This work finds, by rVV10 calculations with Quantum ESPRESSO 7.5, the strain along [100] under uniaxial stress for which the uniaxial stress of BN (Fmm2) equals 19.827 GPa to within 2.000 GPa. Within this study, simulations are restricted to -2.4, -1.2, +1.2 and +2.4 %.

A first calculation at +1.2 % returns 9.566 GPa.

The value so far is too low. Since more stretching needs more tensile stress, the next run uses +2.4 % and gives 18.595 GPa. The result agrees with the target of 19.827 GPa within the tolerance, and the search is complete.